### Finding a prescribed volume per atom within crystals of four elements

The task is to find, among 11 crystals of four elements, a crystal whose volume per atom is 13.336 Å³, with a tolerance of 0.800 Å³. Each candidate is calculated in turn using PBEsol in VASP 6.6.1. As a guide, the table below shows the mean atomic mass of each candidate, known beforehand.

| candidate | structure | mean atomic mass (u) |
|---|---|---|
| HfTi3C2N2 | Pmmm | 46.77 |
| Al3InHg2Te8 | C2 | 115.55 |
| ScInGeSe4 | I-4m2 | 78.33 |
| Al3In3Sb5As | Pm | 92.43 |
| GaInAsP | I2_12_12_1 | 72.61 |
| Zr3Hf3C2N2 | R32 | 86.12 |
| YSc2InN4 | Pmm2 | 43.71 |
| NiCu2Ag3Sn2 | R3m | 93.35 |
| Ba10As5Br4Cl | R-3m | 105.15 |
| Na2HgGeO4 | Pmm2 | 47.90 |
| Hf2TaNbC4 | Cmmm | 84.86 |

Since earlier results for crystals of four elements show the volume per atom mostly to be larger when the mean atomic mass is higher, the candidates are chosen with this in mind.

For the first candidate, Al3InHg2Te8, the volume per atom comes out at 32.562 Å³. The result is above the target. We therefore move to a lower mean atomic mass and take GaInAsP (72.61 u), which gives 23.941 Å³. Since the value exceeds the target, the next candidate should have a lower mean atomic mass. This is HfTi3C2N2, at 46.77 u, which yields 10.223 Å³. Assuming a straight line through the last two results gives an estimated mean atomic mass of 52.63 u. Of the candidates still open, Na2HgGeO4, with 47.90 u, is closest. It gives 11.934 Å³. At this point the search stops. To fit, a crystal would need a mean atomic mass somewhere between 47.90 u and 72.61 u, as the rule behind the search and the values obtained so far suggest. None of the untried candidates has a mean atomic mass in that interval. The nearest value was 11.934 Å³, for Na2HgGeO4.